A crystal with a mean nearest-neighbour distance of 1.5805 Å, to within 0.0300 Å, is to be found among 11 crystals that contain strontium. Each candidate is calculated in turn with HSE06 in VASP.

For all candidates, the mean atomic mass is known beforehand. The values are listed below.

| candidate | structure | mean atomic mass (u) |
|---|---|---|
| Sr3SiO | Imma | 61.39 |
| SrO | rock salt | 51.81 |
| Sr2NbAlO6 | Fm-3m | 39.11 |
| SrYPb6 | Fm-3m | 177.47 |
| Sr4Cu4Se2SOF4 | I4mm | 55.42 |
| SrMg2AsP | P3m1 | 48.43 |
| SrMg2As2 | P-3m1 | 57.21 |
| Sr2Cu2SeSF2 | P4mm | 56.42 |
| SrGeO3 | cubic perovskite | 41.65 |
| SrCN2 | R-3m | 31.91 |
| SrCu2O2 | I4_1/amd | 49.34 |

A trend known from earlier results for crystals that contain strontium was used: a higher mean atomic mass mostly goes with a larger mean nearest-neighbour distance.

Sr4Cu4Se2SOF4 is calculated first. A mean nearest-neighbour distance of 2.3861 Å is obtained. A crystal with a lower mean atomic mass is required, as the last value is too high. SrCN2, whose mean atomic mass is 31.91 u, yields 1.5799 Å. The target of 1.5805 Å is matched within the tolerance by this crystal, and the search was closed after two runs.